### Pressure and the entropy at 298 K of ScS (rock salt)

The runs below seek the pressure at which ScS (rock salt) has an entropy at 298 K of 25.64 J/(K·mol of atoms), within 0.10 J/(K·mol of atoms). All of them were carried out with PBEsol in VASP. Calculations in this data set can be run only at 0, 2.5, 5 and 7.5 GPa, and no intermediate settings are available.

The search begins at 0 GPa, where the result is 26.55 J/(K·mol of atoms). The search began at one end of the settings, where the result turned out too high. Only one direction was left open after that, and the following run, at 5 GPa, gave 24.89 J/(K·mol of atoms).

According to a linear estimate based on the last two runs, the target is reached at about 2.7 GPa. The nearest available setting is 2.5 GPa, where the result is 25.67 J/(K·mol of atoms). With this the search was complete, since the result is within the tolerance.